We look among 10 crystals of two elements for one whose elastic constant C12 equals 70.29 GPa to within 3.00 GPa. Each candidate in turn receives an HSE06 calculation in the unnamed code. For each candidate, the formation energy is already known from previous calculations. The table collects these values.

```
candidate     structure  formation energy (eV/atom)
NbMo          CsCl type                       -0.14
ThBi          CsCl type                       -0.71
PdSn2          fluorite                       -0.45
PtSb          NiAs type                       -0.54
CeO2           fluorite                       -3.69
MgS         zinc blende                       -1.57
CoSi2          fluorite                       -0.32
SnO2           fluorite                       -1.38
CoGe2          fluorite                        0.05
Al2Co      antifluorite                       -0.08
```

For crystals of two elements, previous results indicate that formation energy and elastic constant C12 mostly rise together, so that a higher formation energy points to a higher elastic constant C12. This serves as a guide in the search.

A first calculation, for NbMo, returns 147.85 GPa. Since the result exceeds the target, the next candidate has a lower formation energy. We take MgS (-1.57 eV/atom) and find 51.81 GPa. The last two results, joined by a straight line, point to a formation energy of about -1.29 eV/atom. Of the candidates left, SnO2 (-1.38 eV/atom) comes closest, and its calculation returns 69.89 GPa. The crystal therefore satisfies the condition, and the search stops here.